Candidates for a target formation energy among crystals of three elements

Objective: identify which of 12 crystals of three elements has a formation energy of -1.473 eV/atom, within 0.050 eV/atom. The formation energy is calculated with rVV10 in VASP, one candidate at a time.

Candidate volumes per atom from earlier calculations are tabulated below.

```
candidate  structure  volume per atom (Å³)
Ge2SeS        Pmn2_1                 23.56
CuSnO2          P4mm                 15.78
ScAl3N4        P-43m                 11.71
GeSn3O4           Cm                 17.81
CdPbSe2       P4/mmm                 27.55
Al4BiSb3        I4mm                 28.72
GeSnO2          P4mm                 16.80
MgGa2Se4        R-3m                 25.24
Ta2Al3Pt        R-3m                 15.93
NbSn2S6        P-3m1                 22.31
CdPtSb3         I4mm                 26.02
Mo4TeS7         P3m1                 19.39
```

Among crystals of three elements, volume per atom and formation energy mostly rise together in earlier results: a larger volume per atom goes with a higher formation energy. The search uses this.

Starting with CdPtSb3, the calculated formation energy is 0.082 eV/atom. The last value is too high. Moving to a smaller volume per atom, the next candidate is CuSnO2, with 15.78 Å³. It gives -0.981 eV/atom. To bring the value down, a crystal with a smaller volume per atom is taken: ScAl3N4, at 11.71 Å³. Its result is -1.489 eV/atom. The target of -1.473 eV/atom is met by this crystal, and the search stops here.